Calculations with PBE+D3 in SIESTA were run to find the pressure that brings the volume per atom of BP (zinc blende) to 11.291 Å³, within 0.060 Å³. Runs are restricted to 0, 5, 10 and 20 GPa, and no intermediate settings can be computed.

Starting at 0 GPa, the calculation yields 11.823 Å³. Because pressure lowers the volume per atom, a value that is too high calls for a move toward 5 GPa. The run there gives 11.477 Å³.

A straight line through the last two runs reaches the target at about 7.7 GPa. The nearest available setting is 10 GPa, which gives 11.177 Å³. Although 11.291 Å³ lies between the results for 5 GPa and 10 GPa, two neighbouring settings, neither is within the tolerance, and the search stops without a match. The nearer is 10 GPa, giving 11.177 Å³. Linear interpolation between them reaches the target at about 8.1 GPa.